Maximum atomic spin moment of crystals of space group P4/mmm that contain sulfur: search for a target value

The aim was to find which of 8 crystals of space group P4/mmm that contain sulfur had a maximum atomic spin moment of 2.907 μB, within 0.020 μB. The maximum atomic spin moment was calculated for one candidate at a time with PBEsol in the unnamed code.

The table below lists the mean nearest-neighbour distance of each candidate, taken from earlier calculations.

```
candidate  mean nearest-neighbour distance (Å)
Sr2CrHgS4                               2.4797
Gd4BiSbS4                               2.8509
Ca2CrHgS4                               2.4387
CrHgPb2S4                               2.4749
Ba2FeHgS4                               2.5146
LaNdS2                                  2.8732
Ba2CrHgS4                               2.5235
ZnCoPb2S4                               2.3620
```

Previous results for crystals of space group P4/mmm that contain sulfur indicated that the maximum atomic spin moment mostly rose with the mean nearest-neighbour distance, those with a larger mean nearest-neighbour distance having a larger maximum atomic spin moment. The search followed this. ZnCoPb2S4 came first and gave a maximum atomic spin moment of 1.417 μB. Since the value fell short of the target, Ba2FeHgS4, with its larger mean nearest-neighbour distance of 2.5146 Å, was taken next, giving 2.723 μB. A straight line through the last two results put the target at a mean nearest-neighbour distance of about 2.5361 Å. Of the candidates left, Ba2CrHgS4 came nearest, at 2.5235 Å, and gave 2.901 μB. This crystal met the target within the tolerance, so the search ended here.